This section shows how the thickness of a film with (010) faces needed for a minimum direct gap of 3.153 eV in MgSiN2 (Pna2_1) can be found by calculation. We accept a deviation of 0.010 eV and use LDA in CP2K 2026.2. Before these calculations were made, the structures were relaxed with PBEsol. Only the settings 6.5, 9.7, 12.9 and 16.2 Å are available for the calculations.

At 12.9 Å, the calculated value is 3.243 eV. We are above the target, and from one result we cannot yet tell the direction. We therefore calculate at 9.7 Å as well, with the result 3.156 eV. The value agrees with the target of 3.153 eV within the tolerance, which concludes the search after two runs.